# Crystals of four elements screened for a target minimum optical phonon frequency

We search 9 crystals of four elements for one whose minimum optical phonon frequency equals 24.59 cm⁻¹ within 3.00 cm⁻¹. Each candidate requires a calculation with PET-OMat-S, carried out in UPET. The table below lists the bulk modulus of every candidate, taken from earlier calculations.

| candidate | structure | bulk modulus (GPa) |
|---|---|---|
| Zr2Nb2CrC5 | R-3m | 245.29 |
| TaNbGa2N4 | P-6m2 | 263.11 |
| Pd2PtRuSi4 | Pm | 159.02 |
| Ti6VC2N5 | R3m | 264.63 |
| CrMoCN | P-6m2 | 344.16 |
| MnFe4Ni3Pt2 | P4mm | 182.56 |
| In8Ni2AgAu | P422 | 65.60 |
| Cd4Te2SeS | R3m | 40.11 |
| Mg3Zn2Cd3Te8 | Pm | 35.56 |

Among crystals of four elements, a higher bulk modulus has mostly been found together with a higher minimum optical phonon frequency in earlier results. The search makes use of this. For Pd2PtRuSi4, taken first, the result is 77.81 cm⁻¹. Too high. We move to a lower bulk modulus and take Mg3Zn2Cd3Te8, whose bulk modulus is 35.56 GPa. The result is 24.18 cm⁻¹. The target is met by Mg3Zn2Cd3Te8, which gives 24.18 cm⁻¹.